Screening crystals that contain barium by minimum direct gap

Which of 12 crystals that contain barium has a minimum direct gap of 5.00 eV, within 0.20 eV? We calculate the minimum direct gap for one candidate at a time with PBE+D3 in SIESTA 5.4.2. Earlier calculations provide the formation energy of every candidate. We collect them in the following table.

| candidate | structure | formation energy (eV/atom) |
|---|---|---|
| Ba3CdF8 | Pm-3m | −3.642 |
| BaCaCl2F2 | R3m | −3.436 |
| Ba3Se2S | P-6m2 | −2.242 |
| BaCaI2F2 | R3m | −3.097 |
| Ba3In2S3O3 | Imm2 | −1.903 |
| BaO2 | I4/mmm | −2.067 |
| Ba2H3Se6N | P-62m | −0.602 |
| BaCaBr2F2 | R3m | −3.295 |
| BaAg2S2 | P-3m1 | −1.037 |
| Cs2BaSnBr5Cl | Amm2 | −2.117 |
| Ba3In2Se3O3 | Imm2 | −1.744 |
| Ba2H3NO6 | P-62m | −1.692 |

Earlier results for crystals that contain barium show that those with a higher formation energy mostly have a smaller minimum direct gap, and we use this to guide the choice.

For the first candidate, Ba3In2Se3O3, the calculation gives 0.36 eV. The value is too low. Ba3CdF8 has a lower formation energy, namely −3.642 eV/atom, so it comes next, giving 4.82 eV. Its value matches the target of 5.00 eV within the tolerance, so this is the crystal the search was meant to find.